Which share of Au replaced by Pd yields a density of 8.75 g/cm³ (within 0.06 g/cm³) for NaAuPb (Fmmm)? We answer with PET-OMat-S calculations in UPET. The set of possible settings consists of 0, 25, 50, 75 and 100 % and nothing in between.

We start at 0 % and obtain 9.25 g/cm³. The run at the extreme setting returns a value above the target. This leaves settings on one side only, and the next candidate there is 25 %. It yields 9.04 g/cm³. Through the last two results, a straight line hits the target near 60 %. At 50 %, the nearest setting we can use, we get 8.74 g/cm³. This matches the target 8.75 g/cm³ within the tolerance, so no further run is needed. The search uses three runs.

Here are all the runs from the steps above, listed in the order in which they run.

```json
[
  {"share replaced (%)": 0, "density (g/cm³)": 9.25},
  {"share replaced (%)": 25, "density (g/cm³)": 9.04},
  {"share replaced (%)": 50, "density (g/cm³)": 8.74}
]
```